Which of 11 crystals of two elements has a volume per atom of 14.7 Å³, within 0.5 Å³? We calculate the volume per atom candidate by candidate with optB88-vdW in SIESTA 5.4.2.

The candidates and their known mean atomic mass are:

| candidate | mean atomic mass (u) |
|---|---|
| MgO (wurtzite) | 20 |
| BaSe (rock salt) | 108 |
| AuHg3 (Pm-3n) | 200 |
| BAs (zinc blende) | 43 |
| GaS (P-6m2) | 51 |
| Na2Au (I4/mcm) | 81 |
| GaN (wurtzite) | 42 |
| Ti2Mo3 (R-3m) | 77 |
| HgF2 (fluorite) | 80 |
| TaP (WC type) | 106 |
| Zr2Ir (I4/mcm) | 125 |

Earlier results for crystals of two elements show that those with a higher mean atomic mass mostly have a larger volume per atom. This guides the choice of the next candidate.

The first candidate is Ti2Mo3, and its volume per atom comes out as 15.9 Å³. This is too high, so we take a crystal with a lower mean atomic mass next: GaS, whose mean atomic mass is 51 u. It gives 22.3 Å³. Against the rule of thumb, GaS takes us further from the target, so the mean atomic mass alone does not decide. The search goes on. To lower the result, we pick GaN, whose mean atomic mass is lower at 42 u. The calculation gives 11.9 Å³. The result lies below the target. We move to a higher mean atomic mass and choose BAs (43 u), which yields 14.4 Å³. The value meets the target of 14.7 Å³ within the tolerance, so this crystal is the one we want.